Using PBEsol in the unnamed code, I search for the strain along [001] under uniaxial stress that gives KSi2BO6 (P2_12_12_1) a minimum direct gap of 5.45 eV, with a tolerance of 0.01 eV. The workflow only runs at a fixed set of settings, so I can choose among -3, -1.5, 0, +1.5 and +3 % and no other values.

My first run is at +1.5 % and gives 5.41 eV. Since the result is too low and one point does not show the direction, I add a run at 0 %. It yields 5.45 eV. The run at 0 % meets the target of 5.45 eV with 5.45 eV, after two runs in total.